# Finding a crystal with a specified longitudinal speed of sound among crystals that contain antimony

Which of 9 crystals that contain antimony reaches a longitudinal speed of sound of 5.4 km/s, within 0.1 km/s? We answer by computing candidates in turn with PBEsol in the unnamed code. We list the candidates together with their known mean atomic masses.

```
candidate	mean atomic mass (u)
Li9Sb2As (Immm)	31.74
ZnSnSbP (Cc)	84.21
In2SbAs (Pmn2_1)	106.58
Li9SbAs2 (Immm)	27.84
Ga2In5Sb7 (R3m)	111.85
Al6SbAsP4 (C222)	40.21
AlGaInSb3 (Cm)	96.13
In6SbAsP4 (C222)	84.12
Zn2Si2SbAs3 (C2)	66.68
```

Earlier results for crystals that contain antimony show that a higher mean atomic mass mostly goes with a lower longitudinal speed of sound. This trend guides the choice of candidates.

1. We compute In6SbAsP4 first and obtain 4.3 km/s.
2. The result is too low. We therefore pick a crystal with a lower mean atomic mass: Al6SbAsP4, at 40.21 u. It gives 6.6 km/s.
3. A linear estimate from the last two results suggests a mean atomic mass near 63.12 u. The closest remaining candidate is Zn2Si2SbAs3, with 66.68 u. Its result is 5.0 km/s.

The search ends without a match. The results so far and the search rule place the wanted crystal at a mean atomic mass between 40.21 u and 66.68 u. No untried candidate has a mean atomic mass in that range. The closest result was that of Zn2Si2SbAs3, at 5.0 km/s.